# Setting the thickness of a film with (100) faces to get the target ionisation energy for GaInSbAs (Pmm2)

To see where the ionisation energy of GaInSbAs (Pmm2) comes to 4.754 eV within 0.005 eV, I varied the thickness of a film with (100) faces and calculated each case with LDA in CP2K 2026.2. Before these calculations I had relaxed the crystal structures with PBE. Any run I do has to be at one of 6.6, 10.9, 15.3 and 19.7 Å, as no other settings are possible.

I began with 19.7 Å, which gave 4.662 eV. The value from my first run was too low, and that run had used the last setting available in that direction. That left one side only, so I tried 10.9 Å and got 4.680 eV. The direction was right but the step too small, so the next run was at 6.6 Å, which gave 4.757 eV. Close enough to the target, so I stopped here.